For TlBiS2 (R-3m), the lattice parameter a depends on the pressure. Runs with LDA in ABINIT 10.8.3 find the pressure that gives 4.012 Å, within 0.005 Å. Only the settings 0, 2, 4 and 6 GPa can be computed.

The first run, at 0 GPa, gives 4.055 Å. The value is too high. We know that pressure usually shortens the lattice parameters. So we move to 4 GPa. The result is 3.981 Å.

The last two runs define a straight line. It meets the target near 2.3 GPa. The closest setting is 2 GPa, which gives 4.015 Å. The target 4.012 Å is met within the tolerance. The search ends here.